## Screening crystals of space group Cmcm by band gap on the k-point mesh

This search looked for a band gap on the k-point mesh of 3.69 eV, within 0.10 eV, among 10 crystals of space group Cmcm. The band gap on the k-point mesh was computed candidate by candidate with PBE+U in VASP 6.6.1. Zero stands for any gap under 0.1 eV. The mean atomic mass of each candidate was already known and is listed below.

| candidate | mean atomic mass (u) |
|---|---|
| KCrTlO3 | 57.25 |
| NaMgVO4 | 23.18 |
| GdFe6SiGe5 | 67.97 |
| Mn2SbPO6 | 35.86 |
| FeMoO3F2 | 33.97 |
| SrNi2Ge2O7 | 38.52 |
| ScMn2O5 | 29.35 |
| KHfCoF7 | 40.95 |
| La3FeSnO8 | 55.33 |
| GdAg3P3 | 81.97 |

Earlier results for crystals of space group Cmcm showed that those with a higher mean atomic mass mostly had a smaller band gap on the k-point mesh. This trend guided the choice of candidates. The first candidate was GdFe6SiGe5, with a calculated band gap on the k-point mesh of 0.00 eV. Since the value fell short of the target, NaMgVO4 was chosen for its lower mean atomic mass of 23.18 u. Its result was 3.63 eV. This crystal met the target, so the search stopped here.